Pressure and the maximum zone-centre phonon frequency without LO shift of SiGe2 (Imm2)

The task is to find the pressure at which the maximum zone-centre phonon frequency without LO shift of SiGe2 (Imm2) reaches 413 cm⁻¹, within 2 cm⁻¹. PET-MAD-S 1.6 calculations in UPET provide the answer. The setup permits calculations at 0, 2, 4 and 8 GPa and at no other settings.

A first calculation at 0 GPa returns 400 cm⁻¹. Because the first run sits at an end of the range and falls short, the search continues on the one remaining side. Setting 4 GPa follows and yields 425 cm⁻¹. The linear estimate from the last two runs puts the target near 2.1 GPa. We run the closest setting, 2 GPa, and get 413 cm⁻¹. That meets the target of 413 cm⁻¹ within the tolerance, and the search stops.